**Setting the share of Sc replaced by Al for a given Debye temperature of Sc5GaN6 (C2/m)**

Sought is the share of Sc replaced by Al at which Sc5GaN6 (C2/m) has a Debye temperature of 886 K (within 10 K). Calculations with PET-OMAD-S in UPET 0.3.1 are used for this. Only the settings 20, 60, 80 and 100 % can be used for the runs.

First, 100 % is tried. This gives 1043 K.

Too high a value was returned by the first run, made at an extreme setting. This left settings on a single side, of which 60 % was taken next. It gave 880 K.

With this, the target of 886 K is met within the tolerance, and the search is ended.

By interpolation between runs, the exact value of 886 K corresponds to about 61.5 %.